**Finding the biaxial strain in the (11-20) plane at which Sr6Li2SbAsO12 (R-3) reached the in-plane stress we wanted**

The question was at which biaxial strain in the (11-20) plane the in-plane stress of Sr6Li2SbAsO12 (R-3) would reach −1.863 GPa, within 0.300 GPa, and we answered it with r2SCAN calculations in the unnamed code. Only the settings -1.6, -0.8, +0.8 and +1.6 % are admissible for the calculations.

We opened with a run at +1.6 %. It returned 2.963 GPa. At this point the value was too high. We knew that more stretching needs more tensile stress, so we moved to −0.8 %, which gave −1.675 GPa. That landed within the tolerance, which ended the search.